The task was to find the thickness of a film with (110) faces that brought the minimum direct gap of ZnS (zinc blende) to 3.56 eV, within 0.01 eV. Each run was an HSE06@PBE calculation done in GPAW 26.7.0. The structures used here came from an earlier relaxation with PBEsol. We restricted ourselves to 5.7, 9.5, 13.3 and 17.1 Å, because no calculations could be carried out at any other setting.

Our first run was at 9.5 Å. It gave 3.62 eV. We were above the target and did not yet know the direction, so we tested 17.1 Å. The result was 3.53 eV.

With the target between the results at 9.5 Å and 17.1 Å, we chose 13.3 Å as the next setting. It gave 3.56 eV. The value lay within the tolerance, and the search was complete after three runs.